This search concerns GeSnBi4Te8 (C2/m) and its mean nearest-neighbour distance. The target is 3.0604 Å, with a tolerance of 0.0010 Å. The setting to vary is the biaxial strain in the (001) plane, and the runs use PBE in GPAW 26.7.0. We can run calculations at the following settings only: -2.25, -1.5, -0.75 and 0 %.

The first run is at 0 %. It gives 3.0657 Å.
The current value is too high. From physics, stretching a crystal usually moves its atoms apart. The search therefore moves to -1.5 %. This run gives 3.0521 Å.
A linear estimate from the last two runs puts the target near -0.58 %. The closest setting that can be used is -0.75 %. The run there gives 3.0601 Å.
This is within the tolerance of the target. The search stops here.